This section searches 13 crystals that contain nitrogen for one whose mean nearest-neighbour distance is 2.12 Å, within 0.02 Å. Each candidate is calculated in turn with r2SCAN in VASP 6.6.1.

Each candidate's mean atomic mass is known beforehand and is shown in the following table.

```
candidate      structure  mean atomic mass (u)
Hf2SiN4           spinel                  63.0
ZrTiNb4N6             C2                  49.6
Zr4Hf2C3N3            Cm                  66.7
Ti4WC2N3             R3m                  44.1
HfNb4C2N3            R3m                  61.6
Ga5As4N             Imm2                  66.2
Sc3Al3GaB5N12       P31m                  21.2
Ti2MoN3            P-3m1                  39.0
KN3               I4/mcm                  20.3
SiGe3N4O2             P1                  33.4
Zr2N              rutile                  65.5
W2Mo5N7            P-6m2                  67.5
In4SbPN2              Cm                  80.0
```

Earlier results for crystals that contain nitrogen show that those with a higher mean atomic mass mostly have a larger mean nearest-neighbour distance. This guides the choice of the next candidate. For the first candidate, Zr4Hf2C3N3, the calculated mean nearest-neighbour distance is 2.29 Å. The result is too high. Turning to a lower mean atomic mass, the next candidate is ZrTiNb4N6 (49.6 u), which gives 2.16 Å. According to a straight line through the last two results, a mean atomic mass of about 44.3 u should meet the target. The closest of the remaining crystals is Ti4WC2N3, with 44.1 u, which gives 2.13 Å. This is the crystal sought, since its result meets the target of 2.12 Å.